Which of the 17 crystals that contain tin has an effective electron mass of 0.362 mₑ? A result within 0.020 mₑ is accepted, and the effective electron mass is obtained for each candidate separately from r2SCAN calculations in VASP. Earlier calculations give the minimum direct gap of the candidates, which is tabulated below.

| candidate | structure | minimum direct gap (eV) |
|---|---|---|
| ZrSn2Pb3O9 | P4/mmm | 3.1 |
| Hf2Sn2SeS7 | Cm | 0.6 |
| KSn2BiO6 | P4/mmm | 3.4 |
| Ge5SnN8 | R-3m | 1.8 |
| Ge4SnTe2S3 | R3m | 0.7 |
| Hf2SiSnO8 | Pmmm | 2.6 |
| ZnGe2SnO7 | C2 | 3.0 |
| GeSnO4 | C2 | 3.2 |
| SnPbO3 | Amm2 | 3.0 |
| TiSn2Pb3O9 | Pm | 2.6 |
| ZrTiSn2S8 | C2/m | 0.5 |
| Sc2Cd3SnO8 | Cm | 1.6 |
| Rb2SnCl6 | Fm-3m | 3.1 |
| Cd4SiSnO8 | P2/m | 1.3 |
| BaZr2SnO6 | Cmcm | 2.9 |
| Sr3Ti2SnO9 | P4/mmm | 2.7 |
| Rb2SnPbF6 | P4/mmm | 2.3 |

Earlier results for crystals that contain tin show that those with a larger minimum direct gap mostly have a larger effective electron mass. This is used to guide the choice of the next candidate. The search is begun with ZnGe2SnO7, for which 0.276 mₑ is obtained. This is too low, so a crystal with a larger minimum direct gap is taken next: KSn2BiO6, whose minimum direct gap is 3.4 eV. It gives 0.368 mₑ. The crystal sought has thus been found, after two runs.